## Matching a wanted band gap among crystals that contain silicon

Which of 8 crystals that contain silicon has a band gap of 3.72 eV, give or take 0.10 eV? To answer this, we calculate the band gap of one candidate after another, using PBEsol in ABINIT. Before starting, we gather the volume per atom of each candidate from earlier calculations in the following table.

| candidate | structure | volume per atom (Å³) |
|---|---|---|
| Si3Ge2C | P3m1 | 17.296 |
| YNbSi4 | I4/mmm | 18.301 |
| Mo3SiC4 | P-43m | 12.066 |
| TiSi3O8 | Cmmm | 8.437 |
| SiGe | R-3m | 21.336 |
| Ga2Si2O7 | C2/m | 10.366 |
| Be2Si | antifluorite | 12.127 |
| ZrHfSi2O8 | I-4m2 | 10.770 |

The choice of candidates is guided by earlier results for crystals that contain silicon, in which a larger volume per atom mostly comes with a smaller band gap.

1. As a first candidate we take YNbSi4, which gives 0.00 eV.
2. Because the value is below the target, we look for a smaller volume per atom and take Ga2Si2O7 (10.366 Å³). Its result is 3.72 eV.

This is the crystal we wanted, found after two runs.